**Finding the biaxial strain in the (0001) plane that gives WSiC2 (P6_3mc) a chosen density of states near the Fermi level**

This section searches for the biaxial strain in the (0001) plane that gives WSiC2 (P6_3mc) a density of states near the Fermi level of 0.420 states/eV per atom, within 0.005 states/eV per atom, using PBE in GPAW 26.7.0. The available settings are -3, -2, -1 and 0 %. Calculations at any other setting cannot be requested.

The search begins with a run at 0 %, which gives 0.362 states/eV per atom. The first run used the setting at one end of the available range, and its result was too low. That leaves only the settings on one side, so the workflow moves on to -2 %, which gives 0.417 states/eV per atom. That is close enough to 0.420 states/eV per atom to fall within the tolerance, and the search stops after two runs.